**Tuning the volume per atom of Al2CoPt (P4/mmm) by biaxial strain in the (001) plane**

For Al2CoPt (P4/mmm), which biaxial strain in the (001) plane gives a volume per atom of 13.533 Å³ within 0.020 Å³? Calculations with PBE in GPAW 26.7.0 decide. Given: calculations can be carried out at -1, 0, +1 and +2 % and at no intermediate or further setting.

The first run is at 0 % and gives 13.291 Å³.

It is known that stretching a crystal usually gives it more volume. With the value too low, the search moves to +2 %, which gives 13.527 Å³. This is close enough to the target, and the search ends here after two runs.